Crystals that contain gallium selected by minimum optical phonon frequency

Which of 13 crystals that contain gallium has a minimum optical phonon frequency of 43.3 cm⁻¹, to within 4.0 cm⁻¹? The minimum optical phonon frequency is obtained candidate by candidate from PBEsol calculations in the unnamed code. From earlier calculations, the candidates have the following values of bulk modulus.

| candidate | structure | bulk modulus (GPa) |
|---|---|---|
| Sc3GaP4 | Cm | 68.80 |
| Ga4BSb2As3 | R3m | 68.57 |
| Zn2GaIn3O8 | R-3m | 155.21 |
| Sc2GaIn2N5 | C2/m | 196.76 |
| Ga7As6P | R3 | 71.52 |
| Al3GaInP5 | R3m | 81.63 |
| GaIn3Sb3P | Pmm2 | 49.52 |
| AlGa4Co5 | P4/mmm | 200.17 |
| Ga4In3P7 | R3m | 74.79 |
| Al4GaN5 | R-3m | 257.41 |
| GaCo3Ge2 | P6/mmm | 174.22 |
| Ga6Sb3As2P | Pm | 60.17 |
| Al3GaIn2Sb6 | P3m1 | 48.60 |

Earlier calculations on crystals that contain gallium indicate that bulk modulus and minimum optical phonon frequency mostly rise together: a higher bulk modulus usually accompanies a higher minimum optical phonon frequency. The candidates are chosen accordingly.

For the first candidate, Zn2GaIn3O8, the calculation gives 77.0 cm⁻¹.

A result above the target calls for a crystal with a lower bulk modulus. The next candidate, Al3GaInP5 (81.63 GPa), gives 50.2 cm⁻¹.

Following a straight line through the two most recent results leads to a bulk modulus near 62.69 GPa. The next candidate is therefore Ga6Sb3As2P, at 60.17 GPa, giving 42.0 cm⁻¹.

This crystal thus meets the target of 43.3 cm⁻¹ within the tolerance and ends the search after three runs.